Aim of this experiment: find, among 13 crystals that contain caesium, one with a band gap of 1.94 eV (tolerance 0.20 eV). Method: revPBE+D3(BJ) in CP2K, one candidate after the other.

Previous calculations provide the formation energy of all candidates, and we summarise them in the table that follows.

```
candidate	structure	formation energy (eV/atom)
Cs4ZnAsP	R3m	-0.321
CsLiBr2	P4/nmm	-1.936
Cs2Li2BrCl3	P-4m2	-2.048
CsPbI2Br	P4/mmm	-1.409
Cs2LiAsBr6	P4/mmm	-1.428
CsLiCl2	P4/nmm	-2.095
Cs2LiBiBr6	P4/mmm	-1.548
CsNaI2O8	R-3m	-0.372
CsPbI2Br	Pmmm	-1.396
Cs2LiInI6	P4/mmm	-1.415
Cs2Li2Br3Cl	P4mm	-1.970
CsPbBr3	cubic perovskite	-1.540
Cs2LiInCl6	P4/mmm	-1.790
```

Earlier results for crystals that contain caesium show that those with a higher formation energy mostly have a smaller band gap. This guides the choice of the next candidate.

We begin with Cs2Li2Br3Cl. Result: 4.48 eV. We are above the target and go to a higher formation energy: the calculation for CsPbI2Br (Pmmm), with a formation energy of -1.396 eV/atom, yields 2.15 eV. Since we are above the target, we move to a higher formation energy. CsNaI2O8, at -0.372 eV/atom, gives 1.89 eV. Hence this crystal is the one we set out to find, and the search ends.